For GeSiC2 (P-4m2), which biaxial strain in the (001) plane brings the volume per atom to 11.765 Å³, within 0.020 Å³? We calculate it with GFN1-xTB, using tblite. Only -2.25, -1.5, -0.75 and 0 % are possible settings for a run here.

We start at -2.25 % and get 11.459 Å³. The current value is too low, and stretching a crystal usually gives it more volume. So the next run uses -0.75 %. The result is 11.666 Å³. The linear estimate from the last two runs is about -0.03 %. The nearest setting we can use is 0 %: 11.769 Å³. That is inside the tolerance. No further runs are needed.